# Finding the strain along [110] under uniaxial stress at which Cd5Te4Se (I-4) reaches a target mean nearest-neighbour distance

We sought the strain along [110] under uniaxial stress at which the mean nearest-neighbour distance of Cd5Te4Se (I-4) reaches 2.7278 Å, within 0.0006 Å, using PBEsol calculations in GPAW. Only the settings 0, +1.5, +3 and +4.5 % are accessible in the present set of runs.

We started at 0 %, which gives 2.7199 Å.
At this stage the result was too low. It is known that stretching a crystal usually moves its atoms apart, so +1.5 % was chosen next, giving 2.7233 Å.
From a straight line through the two most recent points, the target lies at roughly +3.5 %. At +3 %, the closest setting available, we obtain 2.7262 Å.
The linear estimate from the last two runs is about +3.8 %. Choosing the nearest setting, +4.5 %, gives 2.7291 Å.
Linear interpolation between the results for the adjacent settings +3 % and +4.5 % reaches the target of 2.7278 Å at about +3.8 %, but no available setting lies there. Both results fall outside the tolerance, and the closer one, 2.7291 Å, belongs to +4.5 %.